This search looks for the thickness of a film with (001) faces that gives TiO2 (rutile) a surface energy of 1.56 J/m². The tolerance is 0.01 J/m². Each run uses LDA in the unnamed plane-wave code. The search is limited to 5.8, 8.8, 11.7 and 14.6 Å. Runs cannot be made at any other setting.

At 14.6 Å, the first calculation gives 1.60 J/m².

The first run used the setting at one end of the range. Its value was too high. Only settings on one side remain. The next run uses 11.7 Å. It gives 1.56 J/m². This is within the tolerance. The search ends.